### Search among gallium-doped crystals for a target maximum gap near the Fermi level

Among 11 gallium-doped crystals, a maximum gap near the Fermi level of 0.560 eV, within 0.080 eV, is sought. Each candidate is calculated in turn with PBE in VASP 6.6.1. Values of the distance to the site's neighbours, taken from earlier calculations, are listed for all candidates.

```
candidate	crystal structure	defect	mean distance to neighbours (Å)
MgZn5O6	Cm	Ga-doped, cell of 24 atoms	1.921
ZnCdSe2	P3m1	Ga-doped, cell of 32 atoms	2.603
Al2O3	R-3c	Ga-doped, cell of 40 atoms	2.002
Zn5SeS4	I-4	Ga-doped, cell of 30 atoms	2.502
Li2ZnSnS4	I-4	Ga-doped, cell of 32 atoms	2.309
CaLa2RuO6	R-3	Ga-doped, cell of 40 atoms	2.035
Zn3HgSeS3	P3m1	Ga-doped, cell of 32 atoms	2.492
Mg2Zn2TeS3	Amm2	Ga-doped, cell of 32 atoms	2.587
Zn2GeSnO6	R3	Ga-doped, cell of 40 atoms	2.020
BaSrZrTiO6	F-43m	Ga-doped, cell of 40 atoms	2.064
LiH	rock salt	Ga-doped, cell of 54 atoms	2.240
```

Earlier results for gallium-doped crystals show that a larger distance to the site's neighbours mostly goes with a smaller maximum gap near the Fermi level. This guides the choice of candidates.

The search starts with Ga-doped Al2O3, which gives 5.425 eV.

Too high. Next is a crystal with a larger distance to the site's neighbours: Ga-doped ZnCdSe2, at 2.603 Å. It gives 0.343 eV.

Drawing a straight line through the two most recent results points to a distance to the site's neighbours of roughly 2.577 Å. Among the candidates left, Ga-doped Mg2Zn2TeS3 lies closest, at 2.587 Å, and its calculation returned 0.545 eV.

This is within the tolerance, and the search stops at this crystal after three runs.